Among 16 crystals of space group P-43m, we look for a maximum zone-centre phonon frequency without LO shift of 797.13 cm⁻¹. A deviation of up to 30.00 cm⁻¹ is accepted. Candidates are calculated one by one with PBEsol, using Quantum ESPRESSO. Earlier calculations give the bulk modulus of each candidate:

| candidate | bulk modulus (GPa) |
|---|---|
| Na3LiI4 | 12 |
| InB3N4 | 278 |
| Ga4SbAs3 | 64 |
| ZnCd3S4 | 65 |
| Al4P3N | 104 |
| GaIn3N4 | 143 |
| ScB3N4 | 271 |
| Na3LiCl4 | 19 |
| Al3InAs4 | 68 |
| Li3NbS4 | 11 |
| Na3LiBr4 | 16 |
| NbCu3S4 | 47 |
| Al4Sb3P | 60 |
| Hg3PbTe4 | 37 |
| B4AsN3 | 269 |
| Si3SnC4 | 197 |

Earlier results for crystals of space group P-43m show that a higher bulk modulus mostly goes with a higher maximum zone-centre phonon frequency without LO shift. This guides the choice.

First candidate: Na3LiI4. Result: 268.74 cm⁻¹. The result is below the target. Next: a crystal with a higher bulk modulus, namely Si3SnC4 (197 GPa). Result: 785.64 cm⁻¹. This is the crystal we wanted. It took two runs.